## What pressure brings Co3PdSi4 (R3) to the wanted lattice parameter c

We look for the pressure that brings the lattice parameter c of Co3PdSi4 (R3) to 7.7886 Å, allowing a deviation of 0.0080 Å. Each run uses PBEsol in VASP. Only the settings 0, 4, 8, 12 and 16 GPa are available for the runs, so the answer has to be one of these.

We start at 0 GPa. The result is 7.8744 Å. It is known that pressure usually shortens the lattice parameters. Since the value so far is too high, this points the search toward 8 GPa, and that setting gives 7.7928 Å. This meets the target of 7.7886 Å within the tolerance, and the search ends.